The pressure at which the lattice parameter c of Al2Ga2InSb5 (Imm2) equals 30.82 Å within 0.05 Å is sought. Calculations are carried out with PBE+D3(BJ) in CP2K. Only the settings 0, 2, 4 and 6 GPa are available for runs.

The first run is made at 6 GPa and gives 30.18 Å. Because pressure usually shortens the lattice parameters and the current value is too low, 4 GPa is chosen for the next run. It yields 30.47 Å. From a linear estimate based on the last two results, the target is expected near 1.6 GPa. The closest setting that can be used is 2 GPa, where 30.80 Å is obtained. This is within the tolerance around the target of 30.82 Å, and the search is ended after three runs.